### TiVMoN3 (Imm2): volume per atom against pressure

The target is a volume per atom of 8.949 Å³ for TiVMoN3 (Imm2), within 0.010 Å³. The setting to vary is the pressure. Each run uses LDA in SIESTA. The available settings are 0, 3, 6 and 9 GPa, and no others.

First run: 0 GPa. Result: 9.101 Å³.

So far the value is too high. Since pressure lowers the volume per atom, we move to 6 GPa. The result is 8.949 Å³. This is within the tolerance of the target value. We stop here after two runs.